Goal of this workflow: among 14 crystals that contain zinc, find one whose band gap is within 0.08 eV of 0.92 eV. The candidates are calculated one at a time in GPAW 26.7.0 at the LDA level. The geometries going into these calculations come from a prior relaxation with r2SCAN. Each candidate's mean atomic mass is available from the outset and is listed below.

| candidate | mean atomic mass (u) |
|---|---|
| Mg3ZnS4 (C2/m) | 33.32 |
| LuYZn17 (R3m) | 72.39 |
| ZnCdTe2 (Cm) | 108.25 |
| Zn2BeHg3Se6 (Cm) | 101.28 |
| ZnCuSe2 (R3m) | 71.72 |
| ZnS (P6_3mc) | 48.72 |
| Mg2ZnHgTe2S2 (Fmm2) | 79.24 |
| ZnGe2O5 (P-1) | 36.33 |
| ZnSiAs2 (I-42d) | 60.83 |
| ZnCd3Se4 (Pc) | 89.81 |
| ZnSiAsP (I2_12_12_1) | 49.84 |
| ZnBeCdHgS4 (Cm) | 64.45 |
| Ca3ZnO4 (Pm-3m) | 31.20 |
| MgZnGeO4 (C2/m) | 32.33 |

Among crystals that contain zinc, a higher mean atomic mass has mostly gone with a smaller band gap in earlier results, and the search uses this to choose candidates.

1. First up is ZnCd3Se4. The calculation gives a band gap of 0.41 eV.
2. We need to go up, so we try LuYZn17, whose mean atomic mass of 72.39 u is lower. The calculation gives 0.00 eV.
3. For LuYZn17, the value went the wrong way despite the rule of thumb. The mean atomic mass does not tell the whole story. Since we fell short, the next choice is ZnGe2O5, with a lower mean atomic mass of 36.33 u. Its result is 1.99 eV.
4. A linear estimate from the last two results points to a mean atomic mass of roughly 55.72 u. We take ZnSiAs2, at 60.83 u the nearest one left, and obtain 0.97 eV.

That matches 0.92 eV within the tolerance, so this crystal is the one, found after four runs.